Calculations with PET-OMAD-S in UPET determine at which pressure the isotopically pure lattice thermal conductivity at 300 K of LiGeBO4 (I-4) reaches 19.0 W/(m K) within 0.2 W/(m K). Runs exist for 0, 1.5, 3 and 6 GPa and for no other setting.

We start at 0 GPa, which gives 17.6 W/(m K).
With the first run at an end of the range and its value too low, the remaining candidates all lie on one side. 3 GPa comes next and yields 20.3 W/(m K).
A linear estimate from the last two runs puts the target at about 1.6 GPa. The nearest setting available is 1.5 GPa, which gives 19.1 W/(m K).
The result matches the target of 19.0 W/(m K) within tolerance, and no further runs are needed.

Below, each run is listed in the order in which it was carried out.

```json
[
  {"pressure (GPa)": 0, "lattice thermal conductivity at 300 K, single isotopes (W/(m K))": 17.6},
  {"pressure (GPa)": 3, "lattice thermal conductivity at 300 K, single isotopes (W/(m K))": 20.3},
  {"pressure (GPa)": 1.5, "lattice thermal conductivity at 300 K, single isotopes (W/(m K))": 19.1}
]
```